**Biaxial strain in the (11-20) plane as a handle on the strain normal to the plane of Bi (R-3m)**

We look for the biaxial strain in the (11-20) plane at which Bi (R-3m) has a strain normal to the plane of 1.086 %, within 0.100 %, using HSE06 in the unnamed code. Keep in mind that runs can be done only at -1.6, -0.8, +0.8 and +1.6 %.

Starting at +0.8 %, we get −0.461 %. The current result is too low. We know that a crystal that is stretched in a plane usually gets thinner across it, so we move to −0.8 %, and the value there is 0.484 %. A straight line through the last two runs reaches the target at about −1.82 %. The nearest available setting is −1.6 %, which gives 1.072 %. That is within the tolerance, which ends the search after three runs.